# Finding a crystal of a chosen mean nearest-neighbour distance among crystals that contain germanium

Which of 8 crystals that contain germanium has a mean nearest-neighbour distance of 2.47 Å, within 0.02 Å? Candidates are calculated one after another with PET-OMat-S, run in UPET 0.3.1.

The candidates, with their known mean atomic mass:

```json
[
  {"candidate": "NiPtGe2", "structure": "Pmn2_1", "mean atomic mass (u)": 99.8},
  {"candidate": "Mn2RuGe", "structure": "Ama2", "mean atomic mass (u)": 70.9},
  {"candidate": "Ge5Pb3", "structure": "Pmm2", "mean atomic mass (u)": 123.1},
  {"candidate": "Si3Ge7", "structure": "Imm2", "mean atomic mass (u)": 59.3},
  {"candidate": "Ni2SiGe", "structure": "P2_1/m", "mean atomic mass (u)": 54.5},
  {"candidate": "SrCdGe", "structure": "P-6m2", "mean atomic mass (u)": 90.9},
  {"candidate": "W4MoSi7Ge3", "structure": "Cm", "mean atomic mass (u)": 83.1},
  {"candidate": "Pt6GeSn", "structure": "P4/mmm", "mean atomic mass (u)": 170.2}
]
```

The choice was guided by earlier results for crystals that contain germanium: where the mean atomic mass is higher, the mean nearest-neighbour distance is mostly larger as well.

1. First candidate: Ni2SiGe. Result: 2.32 Å.
2. The value lies below the target. A higher mean atomic mass is therefore sought, and SrCdGe, at 90.9 u, gives 2.95 Å.
3. A linear estimate from the last two results places the target near a mean atomic mass of 63.2 u. The closest remaining candidate, Si3Ge7 at 59.3 u, gives 2.42 Å.
4. Linear estimate: a mean atomic mass of about 62.3 u. Nearest remaining candidate: Mn2RuGe, at 70.9 u. Result: 2.48 Å.

This crystal meets the target. The search was completed in four runs.